Target: a mean nearest-neighbour distance of 2.713 Å for Zr2InS3 (P-3m1), within 0.001 Å. Variable: biaxial strain in the (10-10) plane. Method: PBE in Quantum ESPRESSO 7.5. The calculations can be done at -0.8, 0, +0.8 and +1.6 % and at no other setting.

The first run is at 0 %. It gives 2.725 Å.

Because stretching a crystal usually moves its atoms apart and the current value is too high, the next setting to try is −0.8 %. This yields 2.713 Å. The tolerance is met. The search stops here.